**Finding a crystal of a chosen effective hole mass among crystals that contain lithium**

Target: an effective hole mass of 0.549 mₑ, within 0.030 mₑ, among 10 crystals that contain lithium. Each candidate is calculated in turn with WC in GPAW. The candidates and their band gap, taken from earlier calculations:

| candidate | structure | band gap (eV) |
|---|---|---|
| LiInO2 | I4_1/amd | 1.921 |
| Ba2NaLiPd2H6 | P-3m1 | 1.244 |
| Li2Ga2Se3S | C2 | 2.224 |
| BaLiPdH3 | P6_3/mmc | 1.228 |
| Li2Ga2SeS3 | C2 | 2.640 |
| LiSbS2 | P3m1 | 0.449 |
| Li2NbVO6 | R3 | 2.579 |
| LiGaSe2 | I-42d | 2.059 |
| LiGaSeS | I2_12_12_1 | 2.458 |
| Li3BrO | Pm-3m | 4.284 |

Earlier results for crystals that contain lithium show that those with a larger band gap mostly have a larger effective hole mass. This was used to guide the choice.

1. The first candidate is LiInO2, with an effective hole mass of 1.014 mₑ.
2. To bring the result down, Ba2NaLiPd2H6 is calculated next, with a smaller band gap of 1.244 eV. It gives 0.530 mₑ.

This crystal matches the target, so the search is stopped. Total: two runs.